Searching crystals that contain zirconium for a wanted value of maximum zone-centre phonon frequency without LO shift

The target was a maximum zone-centre phonon frequency without LO shift of 620 cm⁻¹, with a tolerance of 20 cm⁻¹, and the candidates were 14 crystals that contain zirconium. Each run used SevenNet-0 in SevenNet 0.13.0 and covered a single candidate.

The table below listed the candidates with their mean atomic mass, which was known before the search began.

```
candidate           mean atomic mass (u)
ZrRu (CsCl type)                    96.1
ZrHfSn2O8 (I-4)                     52.9
ZrNbO4 (P-4m2)                      41.4
ZrHfTa2O8 (Pm)                      63.3
Zr2TiNbO8 (I-4)                     37.6
ZrHfGeO6 (P3m1)                     48.7
Zr2CO (R-3m)                        52.6
Sr3ZrHf2O9 (P-3m1)                  57.0
ZrTaSi4 (Amm2)                      64.1
ZrRuPb2O6 (C2/m)                    70.3
ZrHfSO (P3m1)                       79.4
Zr2Hf2O (P4/mmm)                   111.1
ZrHf2Nb2N5 (Immm)                   70.4
LiZr2AlO6 (P4/mmm)                  31.2
```

The choice was guided by earlier results for crystals that contain zirconium: among them, a higher mean atomic mass mostly came with a lower maximum zone-centre phonon frequency without LO shift.

1. For the first candidate, LiZr2AlO6, the calculation gave 809 cm⁻¹.
2. Being too high, the result led to the choice of Zr2CO, a crystal with a higher mean atomic mass of 52.6 u, which yielded 451 cm⁻¹.
3. Drawing a straight line through the last two results, we estimated that the target lay at a mean atomic mass of about 42.5 u. The closest remaining candidate was ZrNbO4 (41.4 u), which gave 535 cm⁻¹.
4. The value lay below the target, so the search moved to a lower mean atomic mass. For Zr2TiNbO8, with 37.6 u, the calculation gave 617 cm⁻¹.

The value was close enough to 620 cm⁻¹, and the search stopped with this crystal.